Electron affinity among films that contain gallium

The task is to find, among 16 films that contain gallium, a crystal whose electron affinity is 3.061 eV to within 0.070 eV. The electron affinity is computed with PBE in SIESTA, one crystal after another. We did not relax the structures again, since they had already been relaxed with PBEsol. From earlier calculations we have the following values of band gap for the candidates.

```
candidate	crystal structure	film	band gap (eV)
AlGaSbAs(11-20)	–	8 Å, Sb at the surface	0.53
AlGaAsN(11-20)	P3m1	3.6 Å	2.28
Ga2Se3(010)	Cc	11.7 Å	1.37
GaInSb2(11-20)	P3m1	4.5 Å	1.35
Al2Ga2GeO8(001)	C2/m	7.6 Å	1.28
Sc3Ga2N5(110)	I4/mmm	6.6 Å	0.83
AlGa4SbAs4(010)	Cm	6.1 Å	0.17
ScGaN2(11-20)	P3m1	5.0 Å	1.60
AlGa4Sb5(11-20)	R3m	4.3 Å	1.15
Ga3SbAsP(11-20)	P3m1	4.1 Å	1.55
GaInN2(010)	Pmc2_1	5.8 Å	1.05
Ga3As2P(11-20)	P3m1	9.9 Å	0.86
Al2GaP2N(11-20)	P3m1	3.6 Å	1.81
GaSb(11-20)	wurtzite	8.6 Å	1.02
GaAs(10-10)	wurtzite	13.9 Å	0.96
AlGaIn3As5(11-20)	R3m	6.3 Å	0.42
```

Earlier results for films that contain gallium show that those with a larger band gap mostly have a smaller electron affinity. We use this to decide which candidate to try next.

1. The first candidate is GaSb(11-20), and its electron affinity comes out as 3.622 eV.
2. The value exceeds the target, so Ga2Se3(010), with a larger band gap of 1.37 eV, comes next and gives 3.911 eV.
3. The value for Ga2Se3(010) departs from the target, contrary to the guide. The band gap is evidently not the only thing that matters, so we keep searching. Because the last result exceeds the target, Al2GaP2N(11-20) is taken next for its larger band gap of 1.81 eV. Its result is 3.701 eV.
4. The value exceeds the target. Next is AlGaAsN(11-20), with a larger band gap, namely 2.28 eV. The calculation gives 3.050 eV.

So this is the crystal we were looking for.